### Search over uniaxial strain along z for the volume per atom of CdS (wurtzite)

Which uniaxial strain along z brings the volume per atom of CdS (wurtzite) to 25.23 Å³, within 0.04 Å³? PBE calculations in the unnamed code are made at several settings to find out. Runs are available only at -3, -2.4, -1.8, -1.2, -0.6 and 0 %.

The first run, at 0 %, gives 26.04 Å³. So far the value was too high. The next setting, -0.6 %, lies on the side indicated by the fact that stretching a crystal usually gives it more volume. Its result was 25.88 Å³. A linear estimate from the last two results puts the target near -3.04 %. The closest setting is -3 %, which gives 25.26 Å³. The target is reached at -3 %, with 25.26 Å³. In total, three runs were needed.